**Selecting from crystals that contain arsenic by their band gaps**

Among 11 crystals that contain arsenic, the task is to identify a crystal whose band gap equals 3.020 eV within 0.100 eV. Each candidate in turn is calculated with PBE in VASP 6.6.1. The following table gives the mean atomic mass of each candidate, which is known beforehand.

| candidate | structure | mean atomic mass (u) |
|---|---|---|
| Al5SbAsP3 | P1 | 42 |
| B4Sb2AsP | P-42m | 49 |
| Al2Ga2InSbAs4 | Cm | 73 |
| SrCr2As2 | I4/mmm | 68 |
| Mn2AsPO8 | Amm2 | 29 |
| CaZn2BiAs | P3m1 | 91 |
| Al3As2PO12 | C2 | 25 |
| Y3ZnTlAsP3 | R3m | 78 |
| Y2AlCo2As | P4mm | 66 |
| KAs4ClO6 | P6/mmm | 39 |
| RbCdHg3As3 | Pmm2 | 128 |

Earlier results suggest a useful rule for crystals that contain arsenic: where the mean atomic mass is higher, the band gap is mostly smaller. The search followed this rule in choosing candidates.

The first calculation is made for RbCdHg3As3 and gives 0.000 eV. This is too low, so a crystal with a lower mean atomic mass is tried next: Y2AlCo2As, whose mean atomic mass is 66 u. It gives 0.000 eV. With the result too low, Al3As2PO12 is chosen next for its lower mean atomic mass of 25 u. It gives 4.074 eV. A linear estimate from the two most recent results places the target near a mean atomic mass of 36 u. Among the crystals left, KAs4ClO6, with 39 u, is closest and yields 3.053 eV. This meets the target: KAs4ClO6 has a value of 3.053 eV, close enough to 3.020 eV, found after four runs.